# Share of Rb replaced by Cs as a control parameter for the volume per atom of Rb (bcc)

This protocol describes a search for the share of Rb replaced by Cs at which the volume per atom of Rb (bcc) equals 90.06 Å³ within 1.00 Å³. All runs use PBEsol in GPAW 26.7.0. No settings other than 0, 25, 50, 75 and 100 % can be used for a run.

We start at 75 % and obtain 101.35 Å³.

This is too high, and one point alone does not tell us which way to move. The second run, at 25 %, gives 89.90 Å³.

The result is within the tolerance, which completes the search. In total we made two runs.